Question: at which share of Al replaced by Ga does the formation energy of Al5InAs5P (Cm) reach -0.5350 eV/atom, within 0.0080 eV/atom? We answer this with r2SCAN calculations in VASP. Only the settings 0, 40, 60, 80 and 100 % are available for runs.

Run 1 is at 80 % and gives -0.4710 eV/atom. We are above the target. With one point the direction is unclear, so the next run is at 100 %. It yields -0.4398 eV/atom. A straight line through the last two points hits the target near 39 %. Running at 40 %, the closest setting, gives -0.5304 eV/atom. This matches -0.5350 eV/atom within the tolerance. No further runs are needed.